Screening crystals of space group P4/mmm for a target maximum atomic spin moment

This search covers 15 crystals of space group P4/mmm. It seeks a maximum atomic spin moment of 3.953 μB (tolerance 0.100 μB) and calculates it with r2SCAN in GPAW for one candidate at a time. The structures used here were relaxed with PBEsol in advance. The density of states near the Fermi level of each candidate, known from earlier calculations:

```
candidate  DOS within 0.2 eV of the Fermi level (states/eV per atom)
FePd                                                            0.57
Mn3Cu5Ag2                                                       0.40
Fe2CoPd                                                         0.80
Ti2CoMo                                                         0.98
Ba2NbFeO6                                                       0.13
GaCo4Ni3                                                        0.82
FeCo2Pd                                                         0.74
FeNiPdPt                                                        0.57
FePt                                                            0.56
CoPt                                                            0.74
CrPt                                                            1.00
Mn3GaCo4                                                        0.58
GaFe3Co4                                                        0.18
TaCo7                                                           0.69
Al2CoPt                                                         0.26
```

Earlier results for crystals of space group P4/mmm show that those with a higher density of states near the Fermi level mostly have a smaller maximum atomic spin moment. This guides the choice here.

First: Fe2CoPd, with a maximum atomic spin moment of 3.016 μB.

The result falls short, so the search moves to a lower density of states near the Fermi level: FePt (0.56 states/eV per atom) yields 3.169 μB.

That is too low, so a crystal with a lower density of states near the Fermi level is next: Mn3Cu5Ag2, at 0.40 states/eV per atom. It gives 3.684 μB.

A straight line through the last two results puts the target at a density of states near the Fermi level of about 0.32 states/eV per atom. Of those left, Al2CoPt comes nearest (0.26 states/eV per atom) and gives 0.990 μB.

For Al2CoPt, the result moved away from the target. Density of states near the Fermi level does not tell the whole story, so the search continues. To bring the value up, Ba2NbFeO6 follows, whose density of states near the Fermi level of 0.13 states/eV per atom is lower. Result: 3.935 μB.

That matches the target of 3.953 μB, so this is the crystal sought. The search ends after five runs.